We sought which of 12 crystals that contain calcium has a formation energy of -0.62 eV/atom, within 0.10 eV/atom, calculating the formation energy one candidate at a time with PBE in CP2K. The following table lists the mean atomic mass, already known, for each of the candidates.

| candidate | mean atomic mass (u) |
|---|---|
| CaPt5 (P6/mmm) | 169 |
| CaZrSi2Sb2 (Imm2) | 72 |
| Ca2GaAg (Amm2) | 64 |
| CaLaTi2O6 (Fm-3m) | 37 |
| CaTi2O5 (Pmmn) | 27 |
| Ca2VBiO6 (I4/m) | 44 |
| CaScGaN2 (R3m) | 37 |
| CaZrPd2Sn2 (R3m) | 97 |
| Ca2MnHgO4 (P4/mmm) | 50 |
| SrCaHf2O6 (Amm2) | 58 |
| CaZn2Pd3 (P6/mmm) | 82 |
| CaAg2P2 (I4/mmm) | 64 |

Among crystals that contain calcium, a higher mean atomic mass has mostly gone with a higher formation energy in earlier results, and the choice of candidates is guided by this.

A first calculation for Ca2VBiO6 gives -2.14 eV/atom. As the result is too low, CaZrPd2Sn2 was taken next because of its higher mean atomic mass, 97 u, and it gives -0.62 eV/atom. This crystal is therefore the one that was looked for, and the search ends after two runs.